### Search over biaxial strain in the (0001) plane for the wanted density of Co3Pt2 (P-3m1)

This part of the work searches over biaxial strain in the (0001) plane for Co3Pt2 (P-3m1) until its density matches 14.495 g/cm³ to within 0.020 g/cm³, using EAM calculations in LAMMPS 22 Jul 2025. Only -1.5, -0.75, 0, +0.75 and +1.5 % are open to us as settings for the runs.

Starting from 0 %, we get 14.593 g/cm³. So far the result is too high. Since stretching a crystal usually lowers its density, we moved to +1.5 % next, and that gave 14.383 g/cm³. Drawing a straight line through the last two results puts the target near +0.70 %. We ran the closest available setting, +0.75 %, and got 14.487 g/cm³. This is close enough to the target of 14.495 g/cm³, and we stop after three runs.